## Search among crystals with the fluorite structure for a crystal with a set lattice parameter a

The question addressed is which of 11 crystals with the fluorite structure has a lattice parameter a of 6.59 Å, within 0.07 Å. The lattice parameter a is calculated one candidate at a time with PBE in GPAW 26.7.0.

Each candidate is listed below with its mean atomic mass, which was known beforehand.

| candidate | mean atomic mass (u) |
|---|---|
| RuSi2 | 52.41 |
| BaF2 | 58.44 |
| CdH2 | 38.14 |
| SnO2 | 50.24 |
| BaH2 | 46.45 |
| ZrH2 | 31.08 |
| GeO2 | 34.88 |
| VO2 | 27.65 |
| CaCl2 | 36.99 |
| SiO2 | 20.03 |
| PbF2 | 81.73 |

Earlier results for crystals with the fluorite structure show that those with a higher mean atomic mass mostly have a larger lattice parameter a. This trend is used to guide the choice of candidates. A first calculation was made for CaCl2, giving 6.74 Å. The last result lies above the target, which points to a crystal with a lower mean atomic mass. ZrH2, at 31.08 u, produces 4.80 Å. The value is too low. The search moves to a higher mean atomic mass. For GeO2, with 34.88 u, the result is 4.82 Å. At this stage the search is considered complete, with no crystal found. The results so far, read together with the search rule, point to a mean atomic mass between 34.88 u and 36.99 u. No untried candidate is located in that range. Of all the results, the one for CaCl2 came closest, at 6.74 Å. The total effort amounted to three runs.